Among 12 crystals with the zinc-blende structure, I wanted one with a longitudinal speed of sound of 6.990 km/s, to within 0.300 km/s. The longitudinal speed of sound was calculated with SevenNet-0 in SevenNet for one candidate at a time.

For each candidate, the volume per atom from earlier calculations is as follows.

| candidate | volume per atom (Å³) |
|---|---|
| GaAs | 23.779 |
| GeSn | 30.002 |
| ZnO | 12.416 |
| GaN | 11.742 |
| BN | 5.927 |
| TiC | 13.383 |
| AlAs | 23.497 |
| HgSe | 30.865 |
| MgTe | 34.506 |
| AlN | 10.649 |
| InN | 16.182 |
| ZnS | 20.246 |

The choice follows a trend seen earlier among crystals with the zinc-blende structure, where a larger volume per atom mostly goes with a lower longitudinal speed of sound.

I began with GaAs and got 4.305 km/s.

Below the target, so I went to a smaller volume per atom. InN (16.182 Å³) gives 5.234 km/s.

To bring the value up I chose AlN, with a smaller volume per atom (10.649 Å³). It gives 10.182 km/s.

From a linear estimate over the last two runs, the volume per atom should be about 14.218 Å³. The closest remaining candidate is TiC at 13.383 Å³, which gives 6.934 km/s.

That matches the target of 6.990 km/s within the tolerance, so this crystal is the one, found after four runs.